**Selecting a crystal from crystals that contain mercury by its Young's modulus**

The Young's modulus of 15 crystals that contain mercury is to be calculated with PBE in VASP, one candidate at a time, until one meets 70.1 GPa within 1.0 GPa.

For each candidate, the volume per atom has already been calculated, and these values are collected in the following table.

<table>
<tr><th>candidate</th><th>volume per atom (Å³)</th></tr>
<tr><td>AgHgO (half-Heusler)</td><td>17.277</td></tr>
<tr><td>Cd2Hg2SeS3 (Pmm2)</td><td>27.443</td></tr>
<tr><td>LiHgO (P4/mmm)</td><td>13.915</td></tr>
<tr><td>Mg2CdHgTe4 (Cm)</td><td>35.469</td></tr>
<tr><td>Zn2Hg2SeS3 (Pm)</td><td>24.267</td></tr>
<tr><td>Zn2CdHg3S6 (P3m1)</td><td>24.472</td></tr>
<tr><td>ZnHgTeS (R3m)</td><td>28.055</td></tr>
<tr><td>Rb2CdHgF6 (Fm-3m)</td><td>19.023</td></tr>
<tr><td>CdHg3Se4 (P-43m)</td><td>30.584</td></tr>
<tr><td>ZnHgSeS (Pmm2)</td><td>25.118</td></tr>
<tr><td>Ni2HgSi (P4/mmm)</td><td>13.577</td></tr>
<tr><td>MgCd2HgS4 (Amm2)</td><td>25.515</td></tr>
<tr><td>CdHgS2 (R3m)</td><td>26.552</td></tr>
<tr><td>CdHgS2 (P-4m2)</td><td>26.549</td></tr>
<tr><td>Hg3TeSeS (P3m1)</td><td>31.480</td></tr>
</table>

For crystals that contain mercury, earlier results indicate that the Young's modulus is mostly lower where the volume per atom is larger, and the search made use of this.

1. For the first candidate, Cd2Hg2SeS3, the calculation gives 42.3 GPa.
2. With the result too low, the search moves to Rb2CdHgF6, whose volume per atom of 19.023 Å³ is smaller, and obtains 46.2 GPa.
3. The result is below the target, so LiHgO, with a smaller volume per atom of 13.915 Å³, is calculated next and gives 70.2 GPa.

The search thus ends with this crystal as the one that was sought.